**Biaxial strain in the (0001) plane needed for Ti2PbC (P6_3/mmc) to reach a target volume per atom**

The objective was a volume per atom of 14.861 Å³ (tolerance 0.030 Å³) for Ti2PbC (P6_3/mmc), adjusted through the biaxial strain in the (0001) plane. Runs were done in GPAW with PBEsol. Runs were possible only at -1.5, -0.75, 0, +0.75 and +1.5 %.

The starting point was +0.75 %. The result was 15.354 Å³. It was known that stretching a crystal usually gives it more volume. As the current value was too high, the search moved to -0.75 %, which gave 15.018 Å³.

By linear estimate from the two latest runs, the target lay near -1.45 %. The next run used -1.5 % and gave 14.852 Å³. The tolerance was met, and the search ended here.

All runs from the steps above were collected in the table below, earliest first.

```
strain (%)  volume per atom (Å³)
0.75                      15.354
-0.75                     15.018
-1.5                      14.852
```